At which biaxial strain in the (001) plane does the mean nearest-neighbour distance of Fe5Co4Ni (P4/mmm) reach 2.4238 Å, within 0.0005 Å? We answer this with PBEsol calculations in VASP. Runs can be performed at -1, -0.5, 0, +0.5 and +1 %, but not at any intermediate setting.

A first run at -0.5 % gives 2.4189 Å.

The value we have is too low, and stretching a crystal usually moves its atoms apart. This places the next run at 0 %, which returns 2.4206 Å.

Fitting a straight line to the last two runs gives about +0.94 %. Running at +1 %, the nearest setting, yields 2.4272 Å.

Drawing a straight line through the latest two points puts the target near +0.48 %. At +0.5 %, the closest setting, the result is 2.4237 Å.

The result falls within the tolerance, and no further runs are needed.